We search 13 crystals that contain yttrium for a band gap of 5.357 eV. The tolerance is 0.100 eV. Candidates are calculated one after the other with SCAN in VASP. The structures come from an earlier relaxation with PBEsol.

The mean atomic mass is known for every candidate. It is listed below.

| candidate | structure | mean atomic mass (u) |
|---|---|---|
| Y2Sc2AlN5 | R3m | 36.5 |
| YBi | rock salt | 148.9 |
| YScInN3 | Imm2 | 48.5 |
| YAl3Ga2N6 | P3m1 | 32.8 |
| YScSi2O7 | C2 | 27.5 |
| Y2Re4SiGeC2 | Amm2 | 104.7 |
| YInN2 | R-3m | 57.9 |
| YNbO4 | P2_1/c | 41.0 |
| YCo5 | P6/mmm | 63.9 |
| YPt2Si2 | P4/nmm | 107.0 |
| Y2VGaO7 | Cm | 37.3 |
| Y2MoN2O2 | P-6m2 | 47.7 |
| Y2ScInN4 | P4mm | 49.2 |

This trend holds for crystals that contain yttrium in earlier results: a higher mean atomic mass mostly means a smaller band gap. It guides the next choice.

The first candidate is YPt2Si2. Its band gap comes out at 0.000 eV. Since the value is too low, we try YScSi2O7. Its mean atomic mass of 27.5 u is lower. The result is 5.367 eV. The tolerance is met. The search is complete after two runs.